# Search over strain along [110] under uniaxial stress for a prescribed volume per atom of HfTiN2 (P4/mmm)

The aim here is to find the strain along [110] under uniaxial stress for which HfTiN2 (P4/mmm) has a volume per atom of 10.79 Å³, to within 0.01 Å³. Calculations were carried out with CP2K 2026.2 at the PBE level. Runs are available at -1.6, -0.8, 0, +0.8 and +1.6 % and at no other settings.

We began at -0.8 %, which yields 10.62 Å³. Given that stretching a crystal usually gives it more volume, and that the value found so far is too low, the search continues at 0 %. The result there is 10.68 Å³. From the last two runs, a linear estimate puts the target at approximately +1.47 %. At +1.6 %, the closest available setting, the value is 10.79 Å³. As this falls within the tolerance, the search stops, having taken three runs in total.